# Which of the crystals that contain lead has the wanted band gap

The task is to find which of 10 crystals that contain lead has a band gap of 1.93 eV, within 0.10 eV. We calculate the band gap for one candidate at a time with PBE in Quantum ESPRESSO.

Earlier calculations give the formation energy for each of the candidates, as listed below.

```json
[
  {"candidate": "Si2PbN4", "structure": "Pm", "formation energy (eV/atom)": -0.1227},
  {"candidate": "TaPb2BiO6", "structure": "Amm2", "formation energy (eV/atom)": -1.6626},
  {"candidate": "MnCdPb2O4", "structure": "P4/mmm", "formation energy (eV/atom)": -1.0556},
  {"candidate": "SrCaTi4Pb2O12", "structure": "I4/mmm", "formation energy (eV/atom)": -2.6898},
  {"candidate": "SrZrTiPbO6", "structure": "Pmm2", "formation energy (eV/atom)": -2.7787},
  {"candidate": "Pt2GePb", "structure": "Pmn2_1", "formation energy (eV/atom)": -0.2990},
  {"candidate": "Zr2Si3Pb", "structure": "C2/m", "formation energy (eV/atom)": -0.4315},
  {"candidate": "SrZrHfPbO6", "structure": "R3m", "formation energy (eV/atom)": -2.8669},
  {"candidate": "HgPbTe2", "structure": "P3m1", "formation energy (eV/atom)": -0.1802},
  {"candidate": "CaHf2PbO6", "structure": "I-42m", "formation energy (eV/atom)": -2.9436}
]
```

For crystals that contain lead, earlier results suggest that the formation energy and the band gap move in opposite directions: a higher formation energy mostly means a smaller band gap. The choice of candidate follows this rule. The first candidate is CaHf2PbO6, and its band gap comes out as 3.40 eV. We are above the target. The next crystal, MnCdPb2O4, has a higher formation energy (-1.0556 eV/atom) and gives 0.00 eV. The value is below the target, so we go to a lower formation energy. SrCaTi4Pb2O12, with -2.6898 eV/atom, gives 1.92 eV. We found it: SrCaTi4Pb2O12 comes out at 1.92 eV, within tolerance, after three runs.